Crystals of space group R3m: selection by bulk modulus

This section searches 10 crystals of space group R3m for one with a bulk modulus of 60 GPa to within 2 GPa, calculating the bulk modulus of each candidate in turn with PET-MAD-S 1.6+D3(BJ) in UPET.

The candidates and their mean nearest-neighbour distance, taken from earlier calculations:

| candidate | mean nearest-neighbour distance (Å) |
|---|---|
| Mo2TeSe2S | 2.5236 |
| VAlC2 | 1.8938 |
| CdHg4Te5 | 2.8248 |
| Al2TeSe | 2.5457 |
| Al5Sb2P3 | 2.4348 |
| MoS2 | 2.4039 |
| Ga2TeSe | 2.4975 |
| MgZn6Se7 | 2.4451 |
| In2TeSe | 2.7423 |
| Bi3SbSe6 | 2.8721 |

Among crystals of space group R3m, a larger mean nearest-neighbour distance mostly goes with a lower bulk modulus, according to earlier results. The choice of the next candidate follows this trend.

First, Al2TeSe is calculated, giving 26 GPa. Since the result falls short of the target, the search turns to Al5Sb2P3, whose mean nearest-neighbour distance is smaller, at 2.4348 Å. Its result is 68 GPa. The straight line through the two latest results reaches the target near a mean nearest-neighbour distance of 2.4559 Å. The nearest candidate left is MgZn6Se7, at 2.4451 Å, which gives 61 GPa. This is within the tolerance of the target, so this crystal is the one sought.